Lattice parameter c of HfTaNb2C4 (Cmmm) as a function of share of C replaced by O

Aim: find the share of C replaced by O at which HfTaNb2C4 (Cmmm) has a lattice parameter c of 3.193 Å, within 0.001 Å. Method: MACE-MPA-0, run in MACE. The choice is restricted to 0, 6.25, 12.5 and 25 %.

First run at 25 %: the result is 3.170 Å. The first run used the setting at one end of the range, and its value was too low. Only settings on one side remain, so 12.5 % is next. It gives 3.186 Å.

The last two runs, joined by a straight line, point to about 7.0 %. The run is made at 6.25 %, the nearest setting, and gives 3.191 Å. That moved towards the target without reaching it, so the next run goes further, to 0 %. It gives 3.193 Å. Target met. 0 % gives 3.193 Å, after four runs in all.

Table of runs, in order of calculation.

```
share replaced (%),c (Å)
25,3.170
12.5,3.186
6.25,3.191
0,3.193
```